Which biaxial strain in the (11-20) plane gives InSn (NiAs type) a strain normal to the plane of 1.9 %, within 0.2 %? Runs with MACE-MPA-0 in MACE 0.3.16 settle it. Calculations can be done at -1, -0.5, +0.5 and +1 % and at no other setting.

First run: +0.5 %, result -0.9 %. -1 % comes next, because a crystal that is stretched in a plane usually gets thinner across it and the value so far is too low. It gives 1.8 %. That result is close enough to 1.9 %. The search stops after two runs.